## Search for the pressure that gives Hf5NbCN5 (P3m1) a target volume per atom

The question is at which pressure the volume per atom of Hf5NbCN5 (P3m1) reaches 11.52 Å³, within 0.03 Å³. Calculations with PET-OMat-S in UPET answer it. Runs are possible only at the following settings: 0, 4, 8 and 16 GPa.

Run 1: 0 GPa. Result: 11.71 Å³.

Status: the value is too high. Known relation: pressure lowers the volume per atom. Next setting: 8 GPa. Result: 11.36 Å³.

Drawing a straight line through the last two runs puts the target at about 4.3 GPa. The run is made at 4 GPa, as close as possible. It gives 11.53 Å³.

This value is within the tolerance around the target of 11.52 Å³. The search is complete after three runs.

Every run described above appears in the next table. The order matches the order of the calculations.

```
pressure (GPa)  volume per atom (Å³)
0                              11.71
8                              11.36
4                              11.53
```